A phonon-limited resistivity at 300 K of 28.8 μΩ cm, to within 1.0 μΩ cm, is sought among 11 crystals that contain gallium. One candidate at a time is calculated with r2SCAN in the unnamed code.

In the following table, the Drude plasma energy known from earlier calculations is shown for each candidate.

```json
[
  {"candidate": "GaTe (rock salt)", "Drude plasma energy (eV)": 7.6},
  {"candidate": "La3GaO (Pm-3m)", "Drude plasma energy (eV)": 4.0},
  {"candidate": "GaRu (CsCl type)", "Drude plasma energy (eV)": 7.6},
  {"candidate": "BaGa3Cu (I4mm)", "Drude plasma energy (eV)": 5.5},
  {"candidate": "LaGa3Pt (I4mm)", "Drude plasma energy (eV)": 4.7},
  {"candidate": "BaAlGa (P-6m2)", "Drude plasma energy (eV)": 2.9},
  {"candidate": "AlGa2AsN2 (P3m1)", "Drude plasma energy (eV)": 2.5},
  {"candidate": "Zr2GaSb3 (P-4m2)", "Drude plasma energy (eV)": 3.9},
  {"candidate": "Ga4CuIr (I422)", "Drude plasma energy (eV)": 5.8},
  {"candidate": "V2Ga (I4/mmm)", "Drude plasma energy (eV)": 4.0},
  {"candidate": "LaAlGa (P-6m2)", "Drude plasma energy (eV)": 3.8}
]
```

Earlier results for crystals that contain gallium show that a higher Drude plasma energy mostly goes with a lower phonon-limited resistivity at 300 K. This is used to guide the choice of candidates. Starting with BaGa3Cu, the result is 23.7 μΩ cm. The value falls short of the target. Next, LaGa3Pt is chosen for its lower Drude plasma energy (4.7 eV), and 26.9 μΩ cm is obtained. As the value lies below the target, V2Ga is selected, having a lower Drude plasma energy of 4.0 eV. It gives 29.0 μΩ cm. The crystal looked for is thus identified, its result matching the target of 28.8 μΩ cm.